We search 9 crystals of space group Pmc2_1 for one with an effective hole mass of 1.77 mₑ (to within 0.05 mₑ), calculating candidates one by one with rev-vdW-DF2 in VASP 6.6.1.

We start from the band gap of the candidates, as found in earlier calculations.

```
candidate  band gap (eV)
GeSnO2             0.736
SrGeS2             0.862
Ge4Se3S            0.749
WMoTe3S            0.621
Sb4Se3S3           0.854
Ge4Te3Se           0.500
Sn2SeS             0.602
SbAs3Se6           0.419
WMoO6              1.361
```

We are guided by a trend from earlier results for crystals of space group Pmc2_1: a larger band gap mostly comes with a larger effective hole mass.

1. Our first calculation, for SrGeS2, yields 0.48 mₑ.
2. The value is too low, and WMoO6, having a larger band gap of 1.361 eV, is therefore examined. It gives 1.75 mₑ.

That matches the target of 1.77 mₑ, so this is the crystal sought.